Using r2SCAN in GPAW 26.7.0, the minimum direct gap was computed candidate by candidate to find, among 14 crystals of space group P3m1, one at 3.772 eV within 0.100 eV. The mean atomic mass, already known for every candidate, is listed in the following table.

```
candidate   mean atomic mass (u)
Ga2BAs3                    62.50
SiC7                       14.02
Zn3HgTe4                  113.39
AlGa4InAs6                 72.52
YAlP2                      44.46
Mg3CdTeS3                  51.14
Si3GeO8                    23.74
MgZnCdSe3                  73.17
AlGaBAs3                   55.38
ZnCd2Te2Se                104.06
ScInO3                     41.55
Mg4Te2SeS                  57.93
ZrHfGeO6                   48.70
Cd3Pb3SeS5                 99.84
```

Candidates were chosen according to earlier findings for crystals of space group P3m1, in which a higher mean atomic mass mostly accompanied a smaller minimum direct gap. We began with AlGaBAs3, which gave 0.555 eV. This result was too low, so a crystal with a lower mean atomic mass was taken next: SiC7, with 14.02 u, gave 3.739 eV. This value fell within the tolerance, so the crystal was accepted and the search was concluded.